# Adjusting share of Se replaced by S to set the volume per atom of CaSn3Se4 (Pm-3m)

The aim is to find the share of Se replaced by S at which the volume per atom of CaSn3Se4 (Pm-3m) equals 24.00 Å³ to within 0.10 Å³. Calculations were performed with MACE-MPA-0+D3(BJ) in MACE. Within this data set, the setting takes the values 0, 25, 50, 75 and 100 % only.

A first run was made at 50 %. It gives 25.29 Å³.

The value is too high. To determine the direction of change, a second run at 100 % was made, which gives 23.98 Å³. This meets the target within the tolerance, so the search terminates.